### Ionisation energy of SiGe (zinc blende) as a function of thickness of a hydrogen-capped film with (110) faces

Below, the thickness of a hydrogen-capped film with (110) faces is varied for SiGe (zinc blende) until its ionisation energy lies within 0.010 eV of 4.583 eV. The calculations were done in GPAW with r2SCAN. The atomic positions and cell shapes were taken from a prior relaxation with PBE. Results can be looked up for the settings 4, 9.9, 15.9 and 21.8 Å, but not for any intermediate setting.

We start at 4 Å, which gives 5.206 eV. With the first run at the edge of the range and its value too high, there is just one direction left. We continue with 15.9 Å and obtain 4.611 eV.

The last step went the right way but not far enough, so the next run is at 21.8 Å, further on. It gives 4.583 eV. This is within the tolerance, so the search stops here.